# Locating the strain along [001] under uniaxial stress at which KLaTi2O6 (Pmm2) attains a required volume per atom

We sought the strain along [001] under uniaxial stress at which the volume per atom of KLaTi2O6 (Pmm2) reaches 11.831 Å³, within 0.020 Å³, using PET-OMAD-S calculations in UPET 0.3.1. Runs are available at -2.4, -1.2, 0, +1.2 and +2.4 % and at no other settings.

At +1.2 %, the calculated value is 12.085 Å³. The current value is too high. As stretching a crystal usually gives it more volume, the appropriate next setting is -1.2 %, and this yields 11.923 Å³.

The last two values, joined by a straight line, point to about -2.6 %. Since -2.4 % is the closest available setting, it was used next and gives 11.843 Å³. This lies within the tolerance, and the search ends here.